Problem: find one of 9 crystals that contain germanium with a mean nearest-neighbour distance of 2.6398 Å, allowing 0.0300 Å. Calculations use PBEsol in VASP 6.6.1, one candidate at a time. Known values of the mean atomic mass for the candidates are as follows.

| candidate | mean atomic mass (u) |
|---|---|
| Si7Ge3SnC (Cm) | 45.4 |
| TaSiGe (I4mm) | 93.9 |
| Ge3Sn3N8 (Pm) | 49.0 |
| Zr2Si3Ge (C2) | 56.6 |
| Si3Ge3PbC (P3m1) | 65.2 |
| Si4GeSn2C (Cm) | 54.3 |
| Ti2TaGe3 (P2/c) | 82.4 |
| SiGeSn (C2/m) | 73.1 |
| Si2GeSnO8 (I-4m2) | 31.3 |

In earlier results for crystals that contain germanium, crystals with a higher mean atomic mass mostly have a larger mean nearest-neighbour distance. This rule, which applies to crystals that contain germanium, directs the search.

For Ge3Sn3N8, the first candidate, the calculation gives 1.8951 Å. The result is below target, so a higher mean atomic mass is called for. TaSiGe has 93.9 u and comes out at 2.7082 Å. This result is too high. A crystal with a lower mean atomic mass is tried next. That is Ti2TaGe3, with a mean atomic mass of 82.4 u. It gives 2.6368 Å. The result meets the target of 2.6398 Å, so this is the crystal that was looked for.